### Finding the biaxial strain in the (100) plane that gives Na3Li3I2Cl4 (P2/m) a target density

For Na3Li3I2Cl4 (P2/m), find the biaxial strain in the (100) plane that gives a density of 3.10 g/cm³, to within 0.01 g/cm³. You compute each setting with PET-MAD-S 1.6+D3(BJ) in UPET 0.3.1. For this task, you pick your runs from -3, -1.5, 0, +1.5 and +3 % and from nothing else.

You start at 0 % and obtain 3.04 g/cm³. The current value is too low. From physics we know that stretching a crystal usually lowers its density, so -3 % is the sensible next choice. It yields 3.16 g/cm³.

A straight line through the two latest points meets the target at roughly -1.5 %. At -1.5 %, the nearest setting, the result is 3.10 g/cm³. The value is within the tolerance, and the search ends after three runs.